The biaxial strain in the (010) plane at which the mean nearest-neighbour distance of Ni2PdIrSi4 (Pm) reaches 2.362 Å, within 0.001 Å, is sought here by calculations with PET-OMat-S in UPET. The settings considered here are restricted to -2, -1, 0, +1 and +2 %.

A first calculation at 0 % gives 2.354 Å.

It is known that stretching a crystal usually moves its atoms apart. With the current value too low, the calculation was therefore repeated at +2 %, which yielded 2.362 Å.

This lies within the tolerance, and the search was concluded after two runs.